A target ionisation energy among films with (010) faces

The aim is to find, among 13 films with (010) faces, a crystal whose ionisation energy comes to 4.889 eV within 0.060 eV. The ionisation energy of one candidate at a time is calculated with r2SCAN+rVV10 in VASP 6.6.1. The geometries come from an earlier relaxation with PBE and were kept as they were for the present calculations.

Values of the band gap for all candidates, taken from earlier calculations, appear in the following table.

```
candidate        crystal structure    film  band gap (eV)
MgSiP2(010)                 Pna2_1   4.0 Å          1.893
Ge2Sb2Te5(010)                  Cm  12.2 Å          0.583
Zn4SeS3(010)                    Cm   9.8 Å          2.635
Ga3SbAs2(010)                 Imm2  18.8 Å          0.628
B2AsN(010)                    C2/m   6.5 Å          0.343
AlGa2Sb2As(010)               Imm2   8.6 Å          0.951
LiPbIO(010)                   C2/m  10.1 Å          2.975
Ba2PdO3(010)                  Immm   4.1 Å          1.051
LiInSe2(010)                Pna2_1   8.6 Å          2.210
In3SbP2(010)                  Imm2  13.1 Å          0.647
GeSnS2(010)                     Cm   7.9 Å          1.202
AlIn3P4(010)                    Cm  10.3 Å          1.402
BaAg2SnSe4(010)               I222   3.9 Å          2.055
```

Since earlier results for films with (010) faces show that those with a larger band gap mostly also have a higher ionisation energy, the band gap served as a guide in choosing the next candidate. The first candidate is GeSnS2(010), which gives 5.000 eV. To bring the value down, the search turns to AlGa2Sb2As(010), which has a smaller band gap of 0.951 eV. Its result is 4.918 eV. This crystal is the one that was looked for, and the search stopped here.